Our goal: tune the biaxial strain in the (100) plane until the density of ZnCu2GeTe4 (I-42m) comes to 5.77 g/cm³, to within 0.01 g/cm³. Each run is a PBE calculation done in VASP. The list of possible settings is short: -1, 0, +1 and +2 %. Nothing outside that list can be run.

The first run is at 0 %, and it gives 5.72 g/cm³. Here the physics tells us where to go: stretching a crystal usually lowers its density. Our value is too low, so we step to −1 % and get 5.77 g/cm³. This is close enough to 5.77 g/cm³, and we can stop after two runs.